### Finding the right biaxial strain in the (100) plane for a target maximum zone-centre phonon frequency without LO shift of TaWAs2 (Pmm2)

The question here: at what biaxial strain in the (100) plane does the maximum zone-centre phonon frequency without LO shift of TaWAs2 (Pmm2) reach 290 cm⁻¹, within 1 cm⁻¹? We answer it with PBEsol calculations in the unnamed code. Keep in mind that the runs are limited to -3.6, -2.4, -1.2 and 0 %.

The first run, at 0 %, gives 272 cm⁻¹.

We started at the edge of the range and landed too low. From here the search can only go one way, so we try -1.2 %. This gives 279 cm⁻¹.

The last two runs, joined by a straight line, point to roughly -3.1 %. We take -3.6 %, the nearest option, which gives 290 cm⁻¹.

That is within the tolerance, so the search ends here after three runs.